Question: at which share of Bi replaced by Sb does the volume per atom of GaInBiAs (R3m) reach 28.728 Å³, within 0.060 Å³? Calculations with LDA in CP2K answer it. Runs are possible only at the following settings: 0, 25, 50, 75 and 100 %.

Starting at 0 %, the result is 29.033 Å³. Since the first run sat at one end of the range and came out too high, only the settings on the opposite side are left. 25 % is next and gives 28.706 Å³. The target 28.728 Å³ is met within the tolerance, and the search ends.